Target mean nearest-neighbour distance of Sr2ZrTiO6 (P4/mmm): determination of the pressure

At which pressure does the mean nearest-neighbour distance of Sr2ZrTiO6 (P4/mmm) reach 2.1248 Å, within 0.0010 Å? Calculations with r2SCAN in the unnamed code answer this. Calculations are available only at 0, 2, 4 and 6 GPa.

The first run, at 0 GPa, gives 2.1394 Å.
With the value too high and given that pressure usually brings the atoms closer together, the next run uses 2 GPa. It gives 2.1321 Å.
A straight line through the last two runs reaches the target at about 4.0 GPa. The nearest available setting, 4 GPa, gives 2.1251 Å.
The target 2.1248 Å is met within the tolerance, which ends the search after three runs.